The task: find which of 9 crystals of four elements reaches an effective hole mass of 0.16 mₑ, within 0.03 mₑ, calculating one candidate at a time with rVV10 in VASP. These calculations use structures previously relaxed with PBEsol. Known values of minimum direct gap from earlier calculations:

```
candidate,structure,minimum direct gap (eV)
YSc2InN4,I-4m2,0.77
K2CdCl2F2,I4/mmm,4.31
K2ZnCl2F2,I4/mmm,4.45
Al2GaBN4,I-42m,3.22
YScGaN3,P3m1,1.82
K2MgCl2F2,I4/mmm,4.88
K2HgCl2F2,I4/mmm,3.32
Ga6SbAsP4,Cm,0.65
AlGaIn4P6,Cm,0.92
```

In earlier results for crystals of four elements, minimum direct gap and effective hole mass mostly rise together, a larger minimum direct gap coming with a larger effective hole mass. The next candidate is chosen accordingly.

1. The search starts with YScGaN3: 0.64 mₑ.
2. The value is too high, so YSc2InN4 is tried next for its smaller minimum direct gap of 0.77 eV. It gives 0.42 mₑ.
3. This is more than the target, which points toward a smaller minimum direct gap. Ga6SbAsP4, with 0.65 eV, gives 0.14 mₑ.

The search therefore ends here with the crystal sought.